We screened 8 crystals that contain arsenic for a Debye temperature of 453.7 K, within 20.0 K, by calculating one candidate at a time with PBEsol+D3(BJ) in GPAW.

The following table lists the candidates together with their mean nearest-neighbour distance, taken from earlier calculations.

\begin{tabular}{lrr}
\hline
candidate & structure & mean nearest-neighbour distance (Å) \\
\hline
B2AsP & P-4m2 & 1.98 \\
Al3AsP2 & P3m1 & 2.37 \\
B12AsP & R3m & 1.76 \\
CsSnAs & P6\_3mc & 2.95 \\
B2SbAs & P-4m2 & 2.12 \\
GaAs & wurtzite & 2.44 \\
AlAs & wurtzite & 2.44 \\
Al2AsP & Pmn2\_1 & 2.37 \\
\hline
\end{tabular}

Candidates were chosen according to earlier findings for crystals that contain arsenic, in which a larger mean nearest-neighbour distance mostly accompanied a lower Debye temperature. We began with B2SbAs, which gave 559.7 K. The value lay above the target, and the search moved to a larger mean nearest-neighbour distance. The candidate Al3AsP2, with a mean nearest-neighbour distance of 2.37 Å, gave 466.8 K. This crystal was therefore identified as the one sought, and the search ended after two runs.